The aim of this search is the share of Cl replaced by H that brings the density of NaCl (rock salt) to 2.2 g/cm³ within 0.1 g/cm³. All runs use PBEsol in VASP 6.6.1. For this question I am limited to the settings 0, 25, 50, 75 and 100 %, and I cannot place runs between them.

My first calculation was at 25 %. The result is 2.0 g/cm³. The value is below the target, and with a single point I cannot tell which way to move. I tried 0 % next and got 2.2 g/cm³. This meets the target within the tolerance, so I concluded the search after two runs.